Task: among 10 crystals that contain calcium, find one with a band gap of 4.5 eV, within 0.2 eV. The band gap is calculated one candidate at a time with RPBE in GPAW. These calculations used structures already relaxed with PBE. Already at hand is the mean atomic mass of every candidate:

```json
[
  {"candidate": "CaMg2Sb2 (P-3m1)", "mean atomic mass (u)": 66},
  {"candidate": "CaAu2Si2 (I4/mmm)", "mean atomic mass (u)": 98},
  {"candidate": "Ca2TiSnO6 (P4/mmm)", "mean atomic mass (u)": 34},
  {"candidate": "CaSeO3 (Pnma)", "mean atomic mass (u)": 33},
  {"candidate": "CaCO3 (Ama2)", "mean atomic mass (u)": 20},
  {"candidate": "CaZrPd2Sn2 (R3m)", "mean atomic mass (u)": 97},
  {"candidate": "Cs2Ca2Br3Cl3 (P-6m2)", "mean atomic mass (u)": 69},
  {"candidate": "Ca2WMoO8 (I-4)", "mean atomic mass (u)": 41},
  {"candidate": "Ba2CaCl6 (I4/mmm)", "mean atomic mass (u)": 59},
  {"candidate": "CaMgWMoO8 (I-4)", "mean atomic mass (u)": 39}
]
```

Earlier results for crystals that contain calcium show that a higher mean atomic mass mostly goes with a smaller band gap. This guides the choice.

1. A first run on CaMg2Sb2 returns a band gap of 0.9 eV.
2. To bring the value up, the next candidate has a lower mean atomic mass: CaSeO3 (33 u). It returns 4.2 eV.
3. Below target, so CaCO3 is chosen for its lower mean atomic mass of 20 u. It yields 4.7 eV.

That matches 4.5 eV within the tolerance, so this is the crystal.